The search concerns TiMo3Te5Se3 (P3m1): which biaxial strain in the (0001) plane gives a density of states near the Fermi level of 0.265 states/eV per atom, within 0.003 states/eV per atom? It is carried out with rev-vdW-DF2 in VASP. Runs are restricted to the settings -3, -1.5, 0, +1.5 and +3 %.

First, −1.5 % is tried, giving 0.344 states/eV per atom.

The value is too high, and the direction to go is not yet clear. A second run at −3 % gives 0.371 states/eV per atom.

A straight line through the last two runs reaches the target at about +2.9 %. The nearest available setting, +3 %, gives 0.267 states/eV per atom.

The target is reached within the tolerance, and the search is stopped.